The question here is which of 10 crystals that contain tantalum has a density of states near the Fermi level of 0.395 states/eV per atom, within 0.020 states/eV per atom. The density of states near the Fermi level is calculated with HSE06 in the unnamed code, for one candidate at a time. The crystal structures used here had been relaxed beforehand with r2SCAN.

The candidates are listed below together with their mean atomic mass, which is known already.

| candidate | structure | mean atomic mass (u) |
|---|---|---|
| TiTaCu | P4/nmm | 97.5 |
| TaCuRu2 | Heusler | 111.7 |
| TiTaAlC | P-6m2 | 67.0 |
| TaAl2Cu | P4/mmm | 74.6 |
| TaAlCu2 | P4/mmm | 83.8 |
| TaNbVN3 | P-6 | 61.1 |
| TaAlCu | Imma | 90.5 |
| Ta2VN3 | Amm2 | 75.8 |
| ZrTaVSi6 | P2 | 54.6 |
| TaNb4CN4 | P3m1 | 62.1 |

For crystals that contain tantalum, earlier results suggest a simple guide: a higher mean atomic mass usually comes with a higher density of states near the Fermi level. The choice of candidates follows this rule.

We begin with TaAlCu2, for which the calculation gives 0.364 states/eV per atom.

Being too low, this points towards a higher mean atomic mass. The candidate TaAlCu, with a mean atomic mass of 90.5 u, gives 0.393 states/eV per atom.

This meets the target 0.395 states/eV per atom within the tolerance, and the search among the crystals concludes after two runs.